For LiCu2Si (Heusler), the aim is to find the pressure at which the Grüneisen parameter comes to 1.653, within 0.020, using PBEsol calculations in VASP. Only the settings 0, 5, 10, 15 and 20 GPa were available for the runs.

With 0 GPa as the first setting, the result is 1.969. A value that is too high at an end of the range leaves just one direction to go. So the search moves to 5 GPa. This run gives 1.852.

The last two runs, joined by a straight line, place the target at about 13.5 GPa. At 15 GPa, the nearest setting to that, the result is 1.702. Drawing a straight line through the last two results puts the target at about 18.3 GPa, so the next run is at 20 GPa, the nearest setting available. It gives 1.653. This is within the tolerance, so the search ends here.